## Searching crystals of space group P4/nmm for a given density

Among 9 crystals of space group P4/nmm, which one has a density of 3.6 g/cm³ to within 0.2 g/cm³? I find out by calculating candidates one by one with PET-OMat-S, in UPET. I list the candidates with their mean atomic mass, which is known in advance.

```json
[
  {"candidate": "LiZr", "mean atomic mass (u)": 49.1},
  {"candidate": "FeBiAsO", "mean atomic mass (u)": 88.9},
  {"candidate": "TaCrN", "mean atomic mass (u)": 82.3},
  {"candidate": "YMnSi", "mean atomic mass (u)": 57.3},
  {"candidate": "Mn2As", "mean atomic mass (u)": 61.6},
  {"candidate": "CsLiBr2", "mean atomic mass (u)": 74.9},
  {"candidate": "LaAlGe", "mean atomic mass (u)": 79.5},
  {"candidate": "TiGeSb", "mean atomic mass (u)": 80.8},
  {"candidate": "InAgSe2", "mean atomic mass (u)": 95.2}
]
```

The choice is guided by a trend seen earlier for crystals of space group P4/nmm. Where the mean atomic mass is higher, the density is mostly higher as well.

I start with TaCrN and obtain 12.2 g/cm³.

The value exceeds the target. Next comes LiZr, with a lower mean atomic mass of 49.1 u, and it gives 3.8 g/cm³.

So this is the crystal the search was meant to find.